Setting strain along [0001] under uniaxial stress to reach a chosen mean nearest-neighbour distance in ZrHf3C4 (R-3m)

For ZrHf3C4 (R-3m), the question is which strain along [0001] under uniaxial stress yields a mean nearest-neighbour distance of 2.330 Å, within 0.001 Å. The answer is sought through PBE calculations performed with Quantum ESPRESSO 7.5. The admissible settings are limited to -2.25, -1.5, -0.75 and 0 %.

The first run, at -0.75 %, gives 2.327 Å.
At this stage the result is too low. It is known that stretching a crystal usually moves its atoms apart. The search therefore moves to 0 %, where the value is 2.330 Å.
This meets the target within the tolerance. The search concludes after two runs.